### Pressure required for a given mean nearest-neighbour distance of In2SbAs (P-4m2)

The objective is a mean nearest-neighbour distance of 2.6907 Å for In2SbAs (P-4m2), to within 0.0040 Å, by adjusting the pressure. Each run is a PBE calculation in VASP. Only the following settings can be evaluated: 0, 1.5, 3 and 4.5 GPa.

At 0 GPa, the initial run gives 2.7490 Å. At this stage the result is too high. It is known that pressure usually brings the atoms closer together. The search therefore moves to 3 GPa, where the value is 2.6920 Å. The result is close enough to the target, and the search stops after two runs.